Which share of Ga replaced by Al puts the maximum zone-centre vibration frequency of Ga2O3 (R-3c) at 662.24 cm⁻¹, within 4.00 cm⁻¹? Calculations with PBE in VASP 6.6.1 settle it. Runs are only available at 0, 25, 50, 75 and 100 %.

Starting at 0 %: 643.18 cm⁻¹. 50 % comes next, because the first run sat at the limit of the settings and fell short, leaving only one side. It gives 683.81 cm⁻¹.

A straight line through the last two runs reaches the target at about 23 %. The nearest available setting is 25 %, which gives 663.75 cm⁻¹. Close enough to 662.24 cm⁻¹, so that ends the search after three runs.